## Which strain along [001] under uniaxial stress gives the target volume per atom for Sr2CuTeO6 (I4/m)

The question was at which strain along [001] under uniaxial stress the volume per atom of Sr2CuTeO6 (I4/m) reached 13.105 Å³, within 0.007 Å³. I answered it with calculations using MACE-MPA-0 in MACE. The calculations could only be run at -0.75, 0, +0.75 and +1.5 %.

Starting at -0.75 %, I got 13.089 Å³. With the result too low, I used the fact that stretching a crystal usually gives it more volume to pick the side of the next step. 0 % gave 13.125 Å³. The search ended without a match. 13.105 Å³ lay between the results for the neighbouring settings -0.75 % and 0 %, yet both missed it by more than the tolerance. I reported -0.75 %, which gave 13.089 Å³, as the closest. Linear interpolation between the two put the target at roughly -0.42 %.